Sought here is the pressure at which NbC (rock salt) attains a bulk modulus of 347.4 GPa, within 1.0 GPa, as calculated with PBEsol in Quantum ESPRESSO. Calculations can only be run at 0, 2, 4 and 6 GPa.

A first run at 2 GPa results in 330.2 GPa.
Too low so far. A single run cannot show the direction, so the next run is at 0 GPa, which gives 321.8 GPa.
A straight line through the last two runs reaches the target at about 6.1 GPa. The nearest available setting is 6 GPa, which gives 346.8 GPa.
Since the result falls within the tolerance of the target, the search ends.

Below, the runs appear in the sequence in which they were carried out.

| pressure (GPa) | bulk modulus (GPa) |
|---|---|
| 2 | 330.2 |
| 0 | 321.8 |
| 6 | 346.8 |